**Finding the biaxial strain in the (100) plane that gives MgZnO2 (P-4m2) a target mean nearest-neighbour distance**

At what biaxial strain in the (100) plane does the mean nearest-neighbour distance of MgZnO2 (P-4m2) reach 2.0102 Å, to within 0.0010 Å? This is answered with a series of CHGNet 0.3.0 calculations in the chgnet package. Only the settings -2, -1, 0, +1 and +2 % are available for runs in this workflow.

Starting at 0 % gives a value of 1.9979 Å. At this point the result is too low. It is known that stretching a crystal usually moves its atoms apart, so the search moves to +1 %, obtaining 2.0033 Å. A linear estimate from the last two results puts the target at roughly +2.3 %, so the next run is at +2 %. It gives 2.0098 Å. As this falls within the tolerance, the search is complete after three runs.